# How the density of Hf2Ti3N5 (C2/m) depends on strain along [001] under uniaxial stress: status of the search

The question for Hf2Ti3N5 (C2/m) is at which strain along [001] under uniaxial stress its density reaches 8.992 g/cm³, within 0.007 g/cm³. I am answering it with r2SCAN calculations in VASP 6.6.1. I have set up calculations at 0, +0.75, +1.5 and +2.25 % only. Settings between these values are not possible.

I started at 0 %, which gives 9.078 g/cm³. The value so far was too high. Since stretching a crystal usually lowers its density, I moved to +0.75 %, on the side this points to, and obtained 9.046 g/cm³.

Fitting a line to the last two runs puts the target at about +2.02 %, so I went to +2.25 % as the nearest setting. It gives 8.980 g/cm³. With the target bracketed by +0.75 % and +2.25 %, I chose +1.5 % between them. The result is 9.013 g/cm³. The search stops here without success. Between the neighbouring settings +1.5 % and +2.25 %, the result passes the target of 8.992 g/cm³, but neither of them comes within the tolerance. Of the two, +2.25 % is closer, giving 8.980 g/cm³. Linear interpolation between their results puts the target at about +1.98 %.